To find a crystal among 14 crystals of three elements with a minimum direct gap of 4.4 eV (within 0.1 eV), candidates were calculated one after another at the GLLB-SC level using GPAW. All calculations were carried out on structures that had been relaxed beforehand using PBEsol.

The table below gives the known mean atomic mass for all candidates.

| candidate | structure | mean atomic mass (u) |
|---|---|---|
| GaAl3N4 | C2/m | 26 |
| MgGeSe3 | R3c | 67 |
| SrTiO3 | Amm2 | 37 |
| Si3GeO8 | C2 | 24 |
| Al2InN3 | Cmc2_1 | 35 |
| CdPtF6 | R-3 | 53 |
| Cu3AgO2 | Cmce | 55 |
| Ba2PbO4 | I4/mmm | 78 |
| Si2PbN4 | Imma | 46 |
| CsPbI3 | I4/mcm | 144 |
| Mg3CdO4 | Cm | 31 |
| Al3GaSb4 | P-43m | 80 |
| Al2GaP3 | P3m1 | 36 |
| AlInS3 | R3c | 48 |

Among crystals of three elements, a higher mean atomic mass has mostly gone with a smaller minimum direct gap in earlier results, and the choice of candidates is guided by this.

1. For the first candidate, Si2PbN4, the calculation gives 1.1 eV.
2. As the result is too low, Si3GeO8 was taken next because of its lower mean atomic mass, 24 u, and it gives 8.3 eV.
3. A linear estimate from the last two results places the target near a mean atomic mass of 36 u. The closest remaining candidate is Al2GaP3, with 36 u. It gives 3.3 eV.
4. Since the result falls short of the target, we moved to a lower mean atomic mass and calculated Mg3CdO4 (31 u), obtaining 3.6 eV.
5. Being too low, this led us to a candidate with a lower mean atomic mass, namely GaAl3N4 (26 u), for which the calculation gives 4.4 eV.

This matches the target of 4.4 eV within the tolerance, so this crystal is the one in question.